We look for the share of W replaced by Hf that brings the mean nearest-neighbour distance of W3MoN4 (Pmn2_1) to 2.1913 Å, allowing a deviation of 0.0020 Å. Each run uses PET-OMat-S in UPET 0.3.1. The available settings are 0, 33.3, 50, 83.3 and 100 %, and no other values can be run.

The search begins with a run at 100 %, which gives 2.2491 Å. Next comes 83.3 %, which gives 2.2228 Å. It is chosen because the first run, made at the extreme setting, gave a value that was too high, so only settings on the opposite side are left to try. From a straight line through the two latest points, the target should be near 63 %. At 50 %, the nearest possible setting, we get 2.2042 Å. The linear estimate from the last two runs is about 27 %. The closest setting we can use is 33.3 %, and there the result is 2.1955 Å. The result improved without reaching the target. Continuing in the same direction to 0 % yields 2.1899 Å. The search is therefore complete after five runs, with the result within the tolerance. Interpolated between the runs, the value would equal 2.1913 Å at about 8.3 %.